Among 11 crystals that contain aluminium, we look for one with an estimated Vickers hardness of 5.94 GPa within 0.20 GPa, calculating candidates one at a time with PET-MAD-S 1.6 in UPET.

From earlier calculations, the candidates have the following bulk moduli.

| candidate | structure | bulk modulus (GPa) |
|---|---|---|
| GaAl3As4 | Pm | 68 |
| Al2Ga2SbAs3 | P3m1 | 63 |
| Al3AsP2 | I-4m2 | 75 |
| AlGaAsN | Pmm2 | 107 |
| AlGa2Sb3 | I-4m2 | 50 |
| Al5In2Sb6As | Cm | 50 |
| AlGaB2As4 | P-42m | 91 |
| Al2Ga2P3N | Pm | 99 |
| Al3GaIn2P6 | P31m | 75 |
| Al2In2SbAs3 | Pmm2 | 58 |
| Al5Ga3P4N4 | P1 | 123 |

For crystals that contain aluminium, earlier results indicate that the estimated Vickers hardness is mostly higher where the bulk modulus is higher. This guides the choice. We start with AlGa2Sb3, whose estimated Vickers hardness comes out as 4.15 GPa. Being too low, the result calls for a higher bulk modulus. GaAl3As4, with 68 GPa, gives 6.00 GPa. It is thus the crystal sought, identified after two runs.